### Volume per atom of MgGa4CdO8 (F-43m) as a function of strain along [110] under uniaxial stress

Calculations with VASP 6.6.1 at the PBEsol level are used to find the strain along [110] under uniaxial stress at which MgGa4CdO8 (F-43m) has a volume per atom of 10.97 Å³ ± 0.01 Å³. The data set contains runs at -2, -1, 0, +1 and +2 % and at no other settings.

Starting value: 11.01 Å³ at 0 %. -2 % is chosen next. The value so far is too high, and stretching a crystal usually gives it more volume. The run with -2 % gives 10.93 Å³. A straight line through the last two runs reaches the target at about -1.0 %. The nearest available setting is -1 %, which gives 10.97 Å³. The result matches 10.97 Å³ within the tolerance. The search ends after three runs.